Here the share of O replaced by N serves as the setting to be tuned. The goal is a lattice parameter c of 4.233 Å for MgZnO2 (P-6m2), within 0.005 Å, as calculated with r2SCAN in VASP 6.6.1. Runs could be carried out at 0, 6.25, 12.5 and 25 % and at no other setting.

Starting at 6.25 %, the calculation returns 4.254 Å. Since the value is too high and one run gives no direction, the next run is at 0 %. It yields 4.276 Å. A straight line through the last two runs reaches the target at about 12.2 %. The nearest available setting is 12.5 %, which gives 4.234 Å. The target was 4.233 Å, and this result lies within the tolerance. The search therefore ends.